This search looks for the pressure that brings the volume per atom of TiC (rock salt) to 10.16 Å³, within 0.02 Å³, using r2SCAN in GPAW 26.7.0. Calculations are available at 0, 2.5, 5 and 10 GPa and at no other settings.

The first run, at 5 GPa, gives 9.98 Å³.

Current result too low, and pressure lowers the volume per atom, so the search moves to 0 GPa. Result: 10.17 Å³.

Target reached within the tolerance after two runs, so no further runs are needed.

Interpolated between runs, the point of exactly 10.16 Å³ lies near 0.26 GPa.